Which biaxial strain in the (010) plane gives Pb4Te2SeS (Pmm2) a volume per atom of 32.36 Å³, within 0.09 Å³, is determined here by calculations with r2SCAN in VASP. Runs could be performed at -1.6, -0.8, 0, +0.8 and +1.6 % and at no other settings.

To begin with, a run at 0 % gives 31.53 Å³. Here the value was too low, and stretching a crystal usually gives it more volume. The next setting chosen on that basis was +0.8 %, giving 31.94 Å³. By a linear estimate from the last two runs, the target lies at about +1.62 %. At +1.6 %, the nearest setting available, the value is 32.41 Å³. Since this is within the tolerance of the target value, the search was complete after three runs.